We seek the biaxial strain in the (001) plane at which WMoO6 (Pm) has a minimum direct gap of 1.9 eV, to within 0.1 eV, and determine it with rev-vdW-DF2 calculations in VASP. Only a discrete set of settings can be examined here, namely -2, -1, 0, +1 and +2 %.

The search starts at 0 %, where the calculation gives 2.3 eV. Since the value is too high and a single run gives no direction, a further run follows at +1 %. It gives 2.4 eV.

The last step went the wrong way, so the next run is made on the other side, at -1 %. It gives 2.2 eV. We moved the right way, though not far enough, and so continue to -2 %, which yields 2.0 eV. That is within the tolerance, and the search stops here.